We are given 13 crystals of three elements. We look for one whose volume per atom equals 18.631 Å³ to within 0.400 Å³. Each candidate is calculated separately with PBE+D3(BJ) in GPAW 26.7.0. For all candidates, the mean atomic mass is known in advance. The values are as follows.

| candidate | mean atomic mass (u) |
|---|---|
| Ge2TeS3 (P3m1) | 62 |
| CdPb2I6 (P3m1) | 143 |
| CuSnO2 (P4mm) | 54 |
| Ga2SeS (P6_3mc) | 63 |
| NbWS4 (Pmmn) | 67 |
| TiReSe4 (P-6m2) | 92 |
| HfSiSe (P4/nmm) | 95 |
| ReMoTe4 (P-6m2) | 132 |
| Sn3Se5S (R3) | 87 |
| NbBrN (P-3m1) | 62 |
| Al2PN (Amm2) | 25 |
| TaNb3S8 (R3m) | 60 |
| Sn3Se2S4 (P3m1) | 71 |

Earlier results give us a guide for crystals of three elements. The mean atomic mass and the volume per atom mostly rise together in them. So a higher mean atomic mass points to a larger volume per atom.

A first calculation for Al2PN yields a volume per atom of 14.170 Å³. That value is too low. A higher mean atomic mass should help, so we try TaNb3S8 (60 u). The result is 18.561 Å³. That is close enough to 18.631 Å³. This crystal is our answer.